The aim is to find the biaxial strain in the (100) plane at which HgCl (I4/mmm) has a volume per atom of 26.96 Å³, within 0.01 Å³. Each run is an r2SCAN+D3(BJ) calculation in GPAW 26.7.0. Only -2, -1, 0, +1 and +2 % are possible as settings for the runs.

The first setting is 0 %, and it gives 26.93 Å³. The current result is too low, and stretching a crystal usually gives it more volume. The search therefore continues with +1 %, which gives 26.97 Å³. This is within the tolerance, and the search ends after two runs.